The search covers 17 films with (11-20) faces, with a target surface energy of 1.743 J/m² and a tolerance of 0.100 J/m². Calculations are made with PBEsol in Quantum ESPRESSO 7.5, one candidate at a time.

Values of mean nearest-neighbour distance already calculated for the candidates are collected in the following table.

| candidate | crystal structure | film | mean nearest-neighbour distance (Å) |
|---|---|---|---|
| Al2PN(11-20) | P3m1 | 6.9 Å | 1.9637 |
| InAlN2(11-20) | R3m | 6.6 Å | 1.8995 |
| TiNiSi4(11-20) | R-3m | 5.5 Å | 2.3239 |
| ZnCdTe2(11-20) | P3m1 | 4.4 Å | 2.6115 |
| MgZn2P2(11-20) | P-3m1 | 7.8 Å | 2.4240 |
| CdHgTeSe(11-20) | P3m1 | 6.7 Å | 2.6451 |
| TaNbCN(11-20) | R3m | 9.4 Å | 2.0999 |
| Cd2SeS(11-20) | R-3m | 5.9 Å | 2.6888 |
| Y3Si2I(11-20) | P-3m1 | 4.1 Å | 2.7397 |
| Li5Mg(11-20) | P-6m2 | 7.7 Å | 2.9833 |
| TaNbC2(11-20) | P-6m2 | 9.1 Å | 2.1512 |
| LaAgF4(11-20) | R-3m | 4.1 Å | 2.2053 |
| CoCu(11-20) | WC type | 4.9 Å | 2.3487 |
| Ca2BrN(11-20) | R-3m | 7.3 Å | 2.4311 |
| Cd3TeSe2(11-20) | P3m1 | 6.6 Å | 2.6255 |
| Cd2Pb3Te4Se(11-20) | R-3m | 8.8 Å | 2.8516 |
| AlB2(11-20) | P6/mmm | 6.0 Å | 1.9027 |

The choice is guided by a trend seen in earlier results for films with (11-20) faces: as the mean nearest-neighbour distance rises, the surface energy mostly falls.

Ca2BrN(11-20) is calculated first, giving 0.849 J/m².

Too low. A smaller mean nearest-neighbour distance is chosen next, that of TaNbCN(11-20) (2.0999 Å), which yields 2.977 J/m².

A straight line through the last two points meets the target at a mean nearest-neighbour distance of about 2.2920 Å. The nearest remaining crystal is TiNiSi4(11-20) (2.3239 Å), which gives 1.703 J/m².

With three runs made in total, this crystal is identified as the one sought.